## Finding the strain along [001] under uniaxial stress that gives SiC (zinc blende) a chosen uniaxial stress

I tried to determine the strain along [001] under uniaxial stress at which SiC (zinc blende) reaches a uniaxial stress of 5.456 GPa, allowing a deviation of 0.800 GPa. All runs were done with PET-OMat-S in UPET 0.3.1. Runs were possible only at -2.4, -1.2, +1.2 and +2.4 %, so I had to choose from these values.

I started at +2.4 % and got 7.982 GPa.

Because more stretching needs more tensile stress, and my value was too high, I tried +1.2 % next and obtained 3.941 GPa.

My search ended without a suitable setting. The target of 5.456 GPa falls between the results of +1.2 % and +2.4 %, and since these are neighbours, there is nothing in between to try. The closest result is 3.941 GPa, for +1.2 %. Interpolating linearly, I would expect the target at about +1.6 %.